## Finding the biaxial strain in the (0001) plane that gives WMoTeSe3 (P3m1) the wanted band gap

Using PBE+D3(BJ) in VASP 6.6.1, we look for the biaxial strain in the (0001) plane at which the band gap of WMoTeSe3 (P3m1) equals 0.552 eV to within 0.007 eV. Keep in mind that calculations are available only at -3.6, -2.4, -1.2 and 0 %, so the answer has to be one of these settings.

A first run at 0 % gives 0.426 eV. A value that is too low at an extreme setting leaves only one direction open. Accordingly, -2.4 % was examined next, and it gave 0.506 eV. A straight line through the last two runs reaches the target at about -3.8 %. The nearest available setting is -3.6 %, which gives 0.556 eV. This is within the tolerance, so the search stops here.